# Screening of crystals that contain arsenic for a chosen elastic constant C13

Which of 17 crystals that contain arsenic reaches an elastic constant C13 of 36.26 GPa? A deviation of up to 2.00 GPa is accepted. The candidates are calculated one after the other, using PET-OMat-S in UPET.

For each candidate, the volume per atom was calculated earlier. The table below collects these values.

```
candidate,volume per atom (Å³)
SrFeReAsO6 (R3),13.6
Ga3InBAs5 (R3m),22.9
B5Sb3As2 (R3m),16.6
Ti2AlAs3 (P-6m2),18.1
Ga3In2As4P (R3m),25.5
BaSrIn4As4 (P-3m1),30.3
LiNiAsO4 (I-4),13.3
MgRhAs2 (R3m),23.7
AlGa3SbAs3 (P3m1),25.4
Ga2AsP (P3m1),22.3
Mg2ZnAs2 (I4/mmm),23.6
Zr2Co2SbAs (R3m),17.8
ZnGeAsP (R3m),22.3
Al2AsP (R3m),22.2
BaNiCuAs2 (I-4m2),20.7
Al2GaAsN4 (I-42m),12.1
In4As3P (R3m),28.8
```

The choice of candidates relies on earlier results for crystals that contain arsenic. There, the elastic constant C13 mostly falls as the volume per atom rises. Those with a larger volume per atom mostly have a lower elastic constant C13.

ZnGeAsP is calculated first. It gives 31.42 GPa.

Too low. The next pick is BaNiCuAs2, whose volume per atom is smaller, at 20.7 Å³. It gives 47.96 GPa.

A straight line through the last two results puts the target at a volume per atom of about 21.8 Å³. Among those left, Al2AsP comes nearest, at 22.2 Å³. It gives 37.00 GPa.

Its value meets the target of 36.26 GPa within the tolerance. The search stops with this crystal.